### Finding the biaxial strain in the (001) plane that gives WMoS4 (Pm) a target volume per atom

The question addressed here is what biaxial strain in the (001) plane gives WMoS4 (Pm) a volume per atom of 18.23 Å³, to within 0.03 Å³. Each step is a calculation with rev-vdW-DF2, carried out in CP2K. The available settings are limited to 0, +0.75, +1.5 and +2.25 %.

Run 1 is at 0 % and gives 18.05 Å³. The current value is too low, and stretching a crystal usually gives it more volume. The search therefore continued with +1.5 %, which produced 18.44 Å³.

Drawing a straight line through the last two results puts the target near +0.69 %. At +0.75 %, the nearest setting available, the value is 18.24 Å³. This meets the target within the tolerance, and the search finished after three runs.